We want to find, among 12 crystals of space group P3m1, one whose density is 5.05 g/cm³ to within 0.20 g/cm³. Each candidate is calculated in turn with r2SCAN in the unnamed code.

The mean atomic mass is already known for every candidate and is listed below.

```
candidate	mean atomic mass (u)
Ge11Sn	76.5
MoSi2C3	31.4
HgGeS	101.8
MgZn5Te5S	85.1
Zn2Cd2SeS3	66.3
Nb4MoCN4	53.6
GaB2As3	52.7
AlGa2P3	43.2
WMoGeC	91.1
LaY2AlO6	44.0
Si6Ge7Pb2C	69.0
TiSi3O8	21.7
```

For crystals of space group P3m1, earlier results suggest that the mean atomic mass and the density mostly rise together, so those with a higher mean atomic mass tend to have a higher density. This guides the choice.

The search begins with Zn2Cd2SeS3, at 4.76 g/cm³. Below target. The next choice is Si6Ge7Pb2C, with a higher mean atomic mass of 69.0 u. Its result is 5.20 g/cm³. That matches the target of 5.05 g/cm³ closely enough, and this crystal is the one the search was after.